Using PBEsol+U in VASP, we calculate the maximum atomic spin moment of 10 crystals that contain oxygen one at a time until one comes to 2.371 μB, within 0.070 μB. Before these calculations, the structures were relaxed with a different method, PBEsol. From earlier calculations, the density of states near the Fermi level of each candidate is already known, and the table below lists these values.

| candidate | structure | DOS within 0.2 eV of the Fermi level (states/eV per atom) |
|---|---|---|
| La2CrNiO6 | R-3 | 0.5 |
| CrO2 | P4_2/mnm | 0.1 |
| La2VNiO6 | P4/mmm | 0.2 |
| RuBiO3 | cubic perovskite | 0.7 |
| FeHgPb2O4 | P4/mmm | 0.1 |
| Sr2TiVO6 | P4/mmm | 0.2 |
| Sr2NbRuO6 | P4/mmm | 0.3 |
| TiVO4 | I-4m2 | 0.5 |
| VO2 | rutile | 0.5 |
| Sr2VCoO6 | P4/mmm | 0.1 |

Earlier results for crystals that contain oxygen show that those with a higher density of states near the Fermi level mostly have a smaller maximum atomic spin moment, and we use this to guide the choice. The first candidate is VO2, and its maximum atomic spin moment comes out as 1.156 μB. Too low, so we move to a lower density of states near the Fermi level and try La2VNiO6 (0.2 states/eV per atom). Its result is 1.632 μB. Since this falls short, the next candidate should have a lower density of states near the Fermi level. We take CrO2, with 0.1 states/eV per atom, and get 2.337 μB. This is the crystal we were looking for, and the search ends here.